For BN (P6_3/mmc), the strain along [11-20] under uniaxial stress is changed until the band gap comes to 3.506 eV, within 0.005 eV. Method: rev-vdW-DF2. Program: VASP. Runs are available only at -1.6, -0.8, 0, +0.8 and +1.6 %.

Run 1 at 0 % gives 3.487 eV. The value is below the target. With one run the direction is not known, so the second run is at +0.8 %. Result: 3.459 eV.

By a straight line through the last two results, the target lies near −0.54 %. So the next run is at −0.8 %. It gives 3.505 eV. That is close enough to 3.506 eV. Search done after three runs.